## Biaxial strain in the (100) plane as a handle on the strain normal to the plane of FeSe2 (Pnnm)

The goal is a strain normal to the plane of 1.595 %, within 0.200 %, for FeSe2 (Pnnm). The setting to adjust is the biaxial strain in the (100) plane, and each run uses PBEsol in VASP 6.6.1. You may choose from -2.4, -1.2, +1.2 and +2.4 %, and no other settings are possible.

The search begins at +2.4 %, which gives -1.470 %. So far the result is too low, and it is known that a crystal that is stretched in a plane usually gets thinner across it. The search therefore continues with -1.2 % and obtains 0.795 %. From a linear estimate based on the last two runs, the target lies near -2.5 %. The closest setting we can use is -2.4 %, giving 1.639 %. This result lies within the tolerance, and the search ends here.